Selection of a crystal by ionisation energy from films that contain tin

Which of 15 films that contain tin had an ionisation energy of 7.77 eV, to within 0.20 eV, was determined by calculating one candidate at a time with PBE in the unnamed plane-wave code.

The mean nearest-neighbour distance of each candidate was known from earlier calculations and is listed in the table below.

```
candidate,crystal structure,film,mean nearest-neighbour distance (Å)
SnO2(100),rutile,9.7 Å,2.06
GeSn2Te2Se(11-20),P3m1,6.5 Å,2.74
SnS2(110),I-42d,13.0 Å,2.38
SnPb4Te2Se3(11-20),R3m,8.9 Å,2.92
SnPbSeS(11-20),R3m,6.4 Å,2.66
Mg2SnO4(100),Pbam,10.4 Å,2.02
SnPbTe2(010),C2/m,11.5 Å,3.10
ZnSnO3(001),C2/m,7.6 Å,1.97
Sn2SeS(11-20),R-3m,8.4 Å,2.70
Rb2SnO2(100),P2_12_12_1,11.8 Å,2.38
SnPb4Te2S3(010),I4mm,6.2 Å,2.81
CdSn2O3(100),C2/m,4.6 Å,2.11
SiGe2Sn3C6(010),Cm,10.2 Å,1.98
Sr2HfSnO6(100),I4/m,8.7 Å,2.12
NaSnP(11-20),P6_3mc,9.8 Å,2.68
```

Since earlier results for films that contain tin had mostly paired a larger mean nearest-neighbour distance with a lower ionisation energy, this relation was used to pick the next candidate.

The first candidate was SnPbSeS(11-20), with an ionisation energy of 4.38 eV. The value lay below the target. ZnSnO3(001), with a smaller mean nearest-neighbour distance of 1.97 Å, was calculated next and gave 7.67 eV. The search ended with ZnSnO3(001), whose result of 7.67 eV met the target. In total, two runs were made.